For Na2S3 (Cmc2_1), which share of S replaced by Se gives a band gap of 1.30 eV? A result within 0.04 eV counts. We find out with HSE03 in VASP 6.6.1. The geometry of each crystal was relaxed earlier, using r2SCAN. Only a fixed set of settings can be run: 0, 16.7, 66.7, 83.3 and 100 %.

The first try is at 100 %, and it gives 1.12 eV. Since the first setting was at the end of the list and gave a value that is too low, the remaining settings all lie on one side. We take 83.3 %. The result is 1.27 eV. The search ends here, after two runs, since this result meets the target within the tolerance.